At which share of Ni replaced by Pt does the density of MnFeNi6 (P4/mmm) reach 14.3 g/cm³, within 0.6 g/cm³? I ran PET-OMat-S calculations in UPET to find out. The runs are limited to the following settings: 0, 33.3, 41.7, 75 and 100 %.

Run 1 at 41.7 % comes out at 13.0 g/cm³.

That's too low, and one run doesn't show which way to go, so the next is at 75 %. It gives 15.8 g/cm³. This search ends without a match. The target, 14.3 g/cm³, falls between the results for the neighbouring settings 41.7 % and 75 %, and neither is close enough. 41.7 % comes nearest, with 13.0 g/cm³. A linear estimate puts the target at roughly 57.2 %.